### Determination of the strain along [010] under uniaxial stress at which TiTa3Si8 (C222) attains a prescribed transverse strain

Calculations with WC, performed with SIESTA, are used to establish at which strain along [010] under uniaxial stress the transverse strain of TiTa3Si8 (C222) comes to -0.4 % within 0.1 %. The settings open to calculation are restricted to -2.4, -1.2, +1.2 and +2.4 %.

The first run, at -1.2 %, gives 0.4 %.

The value obtained so far is too high. Since a crystal that is stretched in one direction usually shrinks across it, the next run is made at +2.4 %, which gives -0.7 %.

A linear estimate from the last two runs places the target at about +1.4 %. The run is therefore made at +1.2 %, the nearest available setting, and yields -0.4 %.

This is within the tolerance, and the search ends.